### A search through crystals that contain zirconium for a wanted mean nearest-neighbour distance

The question in this part is which of 8 crystals that contain zirconium has a mean nearest-neighbour distance of 2.156 Å, within 0.030 Å, where the mean nearest-neighbour distance is calculated for one candidate at a time with PBE in Quantum ESPRESSO. Since the mean atomic mass is already available for every candidate, it is given in the following table.

```
candidate	structure	mean atomic mass (u)
Zr2HfTi2N5	C2/m	53
LaY3Zr4O14	R-3m	45
SrZrO3	cubic perovskite	45
Zr2InTe3	P-3m1	113
Zr3N2	R3m	60
BaZr2SnO6	Pmm2	53
Sc4Zr2TiO12	R-3	32
ZrHf	C2/m	135
```

Earlier results for crystals that contain zirconium show that those with a higher mean atomic mass mostly also have a larger mean nearest-neighbour distance, and this trend was used to guide the choice of candidates. The first candidate is Zr2InTe3, whose mean nearest-neighbour distance comes out as 3.004 Å. The value is above the target, so the search moves to a candidate with a lower mean atomic mass. This is LaY3Zr4O14, whose mean atomic mass is 45 u, and it gives 2.150 Å. Since this result lies within the tolerance, this crystal is the one being looked for, and the search was complete after two runs.